## Screening crystals of four elements for a required band gap

This search covers 10 crystals of four elements. The goal is a band gap of 3.40 eV within 0.09 eV, and candidates are calculated one after another using HSE06@PBE in GPAW. Before these calculations, all structures had been relaxed with PBEsol. We already have the mean atomic mass for all candidates, as listed here.

| candidate | mean atomic mass (u) |
|---|---|
| Ba2WPbO6 (I4/m) | 76.17 |
| Ga3InAs2P2 (Cm) | 66.97 |
| Ba2InSbO6 (R-3) | 60.72 |
| Mg2Si2As3P (C2) | 45.06 |
| Sr2BBrN2 (R-3m) | 48.99 |
| LiAgCO3 (P2_1) | 29.14 |
| Mg2AlIn3O8 (R-3m) | 39.15 |
| Zn4Te2SeS (Cm) | 78.47 |
| Mg4CdSnO6 (P-3m1) | 35.36 |
| Zn3Sn2Te4Se (Cm) | 102.29 |

Among crystals of four elements, a higher mean atomic mass has mostly gone with a smaller band gap in earlier results, and this guides which candidate to try next.

The first candidate is Mg4CdSnO6, and its band gap comes out at 1.26 eV. The result falls short, so we pick LiAgCO3, with a lower mean atomic mass of 29.14 u. Its result is 3.42 eV. That result is within the tolerance, so this crystal is the one sought.